## Searching crystals that contain nickel for a target maximum zone-centre phonon frequency without LO shift

This record asks which of 10 crystals that contain nickel has a maximum zone-centre phonon frequency without LO shift of 698.09 cm⁻¹, to within 20.00 cm⁻¹. The maximum zone-centre phonon frequency without LO shift is calculated for one candidate at a time with SevenNet-0 in SevenNet. The table below lists the mean nearest-neighbour distance of each candidate, taken from earlier calculations.

| candidate | mean nearest-neighbour distance (Å) |
|---|---|
| MnNiPtRu (Pmmm) | 2.585 |
| FeNi (P4/mmm) | 2.510 |
| Fe3NiB4 (Pm) | 1.945 |
| CoNiSi4 (P4/mmm) | 2.323 |
| Nd2NiSnO6 (P4/mmm) | 2.121 |
| InNi2CuBi (P3m1) | 2.564 |
| Ni3Sb (Cu3Au type) | 2.633 |
| FeNiO2 (P3m1) | 2.146 |
| Fe2NiCu2 (Immm) | 2.457 |
| Co2Ni2RuSi10 (R-3m) | 2.316 |

The choice was guided by earlier results for crystals that contain nickel: where the mean nearest-neighbour distance is larger, the maximum zone-centre phonon frequency without LO shift is mostly lower.

Starting with Co2Ni2RuSi10, the calculated maximum zone-centre phonon frequency without LO shift is 376.13 cm⁻¹. Too low. Moving to a smaller mean nearest-neighbour distance, the search takes Fe3NiB4, at 1.945 Å, which returns 706.75 cm⁻¹. The search ends with this crystal, whose result is within the tolerance.